Sought: one of 11 crystals that contain osmium with a c-axis Drude plasma energy of 5.002 eV, within 0.200 eV. Candidates are calculated one at a time with PBEsol in VASP. Earlier calculations provide the volume per atom listed below for each candidate.

| candidate | structure | volume per atom (Å³) |
|---|---|---|
| RuOs | P-3m1 | 13.63 |
| RuOs | WC type | 13.62 |
| CoOs | P-6m2 | 12.46 |
| CoOs5 | R32 | 13.34 |
| Co5Os | R32 | 10.75 |
| YOs2Si2 | I4/mmm | 16.44 |
| CoOs | WC type | 12.19 |
| OsO2 | rutile | 10.64 |
| RuOs | P-6m2 | 13.63 |
| CoOs | P-3m1 | 12.39 |
| NiPt2Os | P4/mmm | 13.66 |

Among crystals that contain osmium, those with a larger volume per atom have mostly had a higher c-axis Drude plasma energy in earlier results, and the search uses this.

First candidate: RuOs (P-6m2). Its c-axis Drude plasma energy comes out as 8.825 eV. The value lies above the target, so OsO2 is chosen for its smaller volume per atom, 10.64 Å³. It yields 3.349 eV. Following a linear estimate, the target should lie at a volume per atom of about 11.54 Å³. No remaining crystal is closer to this than CoOs (WC type), at 12.19 Å³. Its result is 5.841 eV. Too high. Next is a crystal with a smaller volume per atom: Co5Os, at 10.75 Å³. It gives 4.863 eV. The result is within the tolerance. This crystal is the one sought, found after four runs.